The aim is to establish the thickness of a film with (001) faces for which the minimum direct gap of ZrO2 (I4_1/amd) lies within 0.02 eV of 5.19 eV. To this end, runs at several settings were made with HSE06@PBE in GPAW 26.7.0. Before these calculations, the structures were relaxed with a different method, PBE. The available settings are restricted to 5.4, 8.1, 10.8 and 13.5 Å, and no intermediate values can be computed.

Starting at 10.8 Å, one obtains 5.23 eV. This is too high. Since a single run does not show in which direction to proceed, a second run is made at 8.1 Å. It gives 5.33 eV.

The preceding step led away from the target. At 13.5 Å, on the other side, the value obtained is 5.19 eV. This value lies within the tolerance, so no further runs are needed.